The aim is to determine the pressure for which CoNiRuSi6 (Imm2) attains a lattice parameter a of 3.75 Å, within a tolerance of 0.01 Å. The calculations are carried out in GPAW with PBEsol. Calculations are available only at the following settings: 0, 4, 8 and 16 GPa.

A first calculation at 16 GPa returns 3.68 Å. So far the result is too low. It is known that pressure usually shortens the lattice parameters. The search therefore moves to 8 GPa, which yields 3.73 Å. A straight line through the last two runs reaches the target at about 4.8 GPa. The nearest available setting is 4 GPa, which gives 3.76 Å. With this result inside the tolerance, the search is complete after three runs.